Finding the share of Si replaced by Ge for a set band gap in HfNiSi (half-Heusler)

The task is to find the share of Si replaced by Ge that brings the band gap of HfNiSi (half-Heusler) to 0.664 eV, within 0.007 eV. Each run uses r2SCAN in VASP. The calculations use crystal structures relaxed beforehand with another method, PBE. Runs are possible at 0, 25, 50, 75 and 100 % only.

At 0 %, the first calculation gives 0.798 eV.

The first result, from a setting at the end of the range, lies above the target. The remaining settings all lie on one side, and the search picks 25 % from them. This run returns 0.763 eV.

A straight line through the two latest results meets the target near 96 %. The closest available setting is 100 %, which gives 0.659 eV.

The value falls within the tolerance of the target, which ends the search.